**A worked search through crystals that contain lanthanum for a given effective hole mass**

Among 10 crystals that contain lanthanum, the one with an effective hole mass of 0.63 mₑ is to be found, to within 0.07 mₑ. The candidates are calculated one at a time in VASP with PBE. The crystal structures used here had been relaxed beforehand with a different method, PBEsol.

Earlier calculations have provided the minimum direct gap of all candidates. They are collected in the following table.

| candidate | structure | minimum direct gap (eV) |
|---|---|---|
| KLaC2O6 | Pmn2_1 | 3.95 |
| LiLa4AuO8 | Cmmm | 1.77 |
| La4Y2O9 | R3 | 4.13 |
| LaNbO4 | Cmmm | 2.42 |
| LaTaSn2O6 | Pmm2 | 1.32 |
| La2ReO5 | P4/n | 0.85 |
| LaYTa2O8 | C2 | 4.11 |
| LaSc2S4Br | P4/mmm | 0.76 |
| LaYAl2O6 | I-42m | 3.70 |
| LaTaSi2O8 | I-4m2 | 3.23 |

In earlier results for crystals that contain lanthanum, crystals with a larger minimum direct gap mostly showed a larger effective hole mass. Candidates are therefore picked with this trend in mind.

The calculation is first made for La4Y2O9, giving 2.48 mₑ. The result lies above the target. For this reason LiLa4AuO8 is taken next, as its minimum direct gap is smaller (1.77 eV). A value of 4.06 mₑ is obtained. For LiLa4AuO8, the result moved away from the target rather than towards it. It can be seen that minimum direct gap is not the only thing that matters. The search is therefore carried on. A smaller minimum direct gap should bring the value down, so LaSc2S4Br is chosen, with 0.76 eV. Its result is 0.62 mₑ. Since the result is close enough to the target, 0.63 mₑ, this crystal is taken as the answer.